The question is which of 10 crystals of space group Pm that contain sulfur has a volume per atom of 31.59 Å³. A tolerance of 0.50 Å³ is allowed. Each candidate is calculated one at a time with MACE-MPA-0 in MACE 0.3.16.

The mean atomic mass is known for all candidates. The table gives it.

```
candidate      mean atomic mass (u)
Pb2TeS                       143.51
Al4Te2SeS                     59.27
CuAuBi2S4                    100.84
In4Te2SeS                    103.19
Ba4Ge2TeSe4S3                 88.16
Mg4TeSe2S                     51.85
Ga4Te2SeS                     80.64
Mg2ZnCdS2O2                   40.31
Li2Al2SeS3                    30.37
Zn3CdS4                       54.60
```

We limit the rule to crystals of space group Pm that contain sulfur. For these, earlier results show that a higher mean atomic mass mostly means a larger volume per atom. The next candidate is chosen accordingly. The first candidate is Pb2TeS. Its volume per atom comes out as 33.25 Å³. Too high. The next candidate needs a lower mean atomic mass. We take In4Te2SeS, at 103.19 u. The result is 31.34 Å³. That is the crystal we wanted. The search took two runs.